The task is to find the biaxial strain in the (001) plane at which Zr3HfO8 (P-4m2) has an in-plane stress of 8.0 GPa, give or take 0.8 GPa. We use PET-OMat-S in UPET and try one setting after another. Only -1.5, -0.75, +0.75 and +1.5 % are available as settings for the runs, and any answer must be chosen from among them.

The first run is made at +0.75 % and gives a value of 4.0 GPa.

With a value that is too low, we can use what physics tells us to pick the next setting. In this case more stretching needs more tensile stress, which points toward +1.5 %, and that setting gives 7.7 GPa.

This is close enough to 8.0 GPa to count as a match, so no further runs are needed. In total we made two runs.